Locating the wanted work function among films that contain silicon

Among 11 films that contain silicon, the workflow seeks one with a work function within 0.04 eV of 4.27 eV, calculating the work function with PBE in VASP for one candidate at a time.

Each candidate's mean nearest-neighbour distance, as obtained in earlier calculations, is given here.

```
candidate,crystal structure,film,mean nearest-neighbour distance (Å)
PdSi(100),–,"11 Å, Si at the surface",2.43
NiPdRuSi6(100),I4mm,5.9 Å,2.36
IrSi(001),Pnma,9.5 Å,2.40
VCo2NiSi2(100),Pmn2_1,5.4 Å,2.28
CoSi2(110),fluorite,9.5 Å,2.31
WSi2(0001),P6_222,13.3 Å,2.51
Ni3Si(111),Cu3Au type,10.1 Å,2.46
SrSi(001),Cmcm,10.1 Å,2.83
Zr2Pt2SiGe(11-20),R3m,6.5 Å,2.57
HfPdSi(001),Pnma,11.4 Å,2.57
TiNbSi4(110),F222,8.3 Å,2.51
```

In earlier results on films that contain silicon, mean nearest-neighbour distances and work functions mostly move in opposite directions, a larger mean nearest-neighbour distance going with a smaller work function. The search relies on this.

HfPdSi(001) comes first and gives 3.86 eV. Too low. A candidate with a smaller mean nearest-neighbour distance is next, Ni3Si(111) (2.46 Å), which gives 4.96 eV. Next, with a larger mean nearest-neighbour distance: WSi2(0001) (2.51 Å), giving 4.27 eV. With this crystal the target 4.27 eV is met, and the search ends after three runs.